At which thickness of a film with (11-20) faces does the minimum direct gap of NaLi5P2 (P3m1) reach 1.14 eV, within 0.02 eV? Calculations with PBEsol in VASP 6.6.1 answer this. The available settings are 4.3, 6.5, 8.6 and 10.8 Å. Runs at other settings are not possible.

The search starts at 4.3 Å with a result of 0.65 eV.

The first run used an end of the available range and gave a value below the target. Only settings on one side remain, so 6.5 Å is run next. It gives 0.94 eV.

Continuing in the same direction to 10.8 Å gives 1.14 eV.

The target is met at 10.8 Å, with 1.14 eV.